The biaxial strain in the (0001) plane at which the density of Ga4Br7 (R-3m) reaches 3.954 g/cm³, within 0.008 g/cm³, is sought by calculations with r2SCAN in VASP 6.6.1. Calculations are available for -0.75, 0, +0.75 and +1.5 % only.

The search is started at +1.5 %, which gives 3.855 g/cm³.

It is known that stretching a crystal usually lowers its density. As the current value is too low, +0.75 % is run next and gives 3.907 g/cm³.

Linear estimation from the last two results gives about +0.07 %. At 0 %, the nearest setting available, 3.960 g/cm³ is obtained.

The target of 3.954 g/cm³ is met within the tolerance, and the search is stopped.

The runs are summarised in the following table, in the order in which they were carried out.

```
strain (%)  density (g/cm³)
1.5                   3.855
0.75                  3.907
0                     3.960
```